**MnCdTe2 (Cm): finding the biaxial strain in the (001) plane that gives the wanted strain normal to the plane**

For MnCdTe2 (Cm), at which biaxial strain in the (001) plane does the strain normal to the plane come to 1.17 % within 0.20 %? This is settled by SevenNet-0 calculations in SevenNet. Only -2, -1, +1 and +2 % are on offer as run settings.

Starting at −2 %, the result is 2.18 %. −1 % was chosen next because a crystal that is stretched in a plane usually gets thinner across it and the last value was too high. It comes out at 1.09 %. This meets the target of 1.17 % to within the tolerance, and the search ends. Between the runs, an interpolation puts the exact value of 1.17 % at about −1.07 %.